The question is which biaxial strain in the (001) plane brings the volume per atom of Al4CoRh2Ru (P4mm) to 12.865 Å³, within 0.020 Å³. Each run uses MACE-MPA-0 in MACE. Runs can be made at -2.25, -1.5, -0.75 and 0 % and at no other settings.

A first calculation at 0 % yields 13.108 Å³. It is known that stretching a crystal usually gives it more volume. With the current value too high, the next setting is -1.5 %, giving 12.872 Å³. That meets the target of 12.865 Å³ within tolerance. The search stops here, after two runs.